## Crystals that contain niobium: selecting by mean nearest-neighbour distance

We search 9 crystals that contain niobium for a mean nearest-neighbour distance of 2.1871 Å, within 0.0200 Å. The calculations use SevenNet-l3i5 in SevenNet 0.13.0. One candidate is done at a time. Candidates and their known mean atomic mass:

| candidate | structure | mean atomic mass (u) |
|---|---|---|
| Ba2ScNbO6 | Fm-3m | 51 |
| NbMo | CsCl type | 94 |
| TiNbSn2O6 | P4/mmm | 47 |
| NbWSi2Ge2 | C2/m | 80 |
| NbSi2Ge4Pb | Pm | 81 |
| HfTi2NbO8 | P-4m2 | 41 |
| Nb2VCN2 | I4mm | 46 |
| Ti3NbN4 | P4/mmm | 37 |
| YNbCoAu | Amm2 | 109 |

In crystals that contain niobium, the mean nearest-neighbour distance is mostly larger where the mean atomic mass is higher. Earlier results show this, and we use it to choose.

TiNbSn2O6 is calculated first. It gives 2.1494 Å. The result is below the target. So the next pick is NbWSi2Ge2, with a higher mean atomic mass of 80 u. It gives 2.6681 Å. By a linear estimate the target lies at a mean atomic mass near 49 u. Among those left, Ba2ScNbO6 is closest (51 u). Its result: 2.2254 Å. After three runs, no crystal was found. The wanted crystal should have a mean atomic mass from 47 u to 51 u. This follows from the results and from the rule that guided the search. None of the remaining candidates falls in that window. The nearest value came from TiNbSn2O6: 2.1494 Å.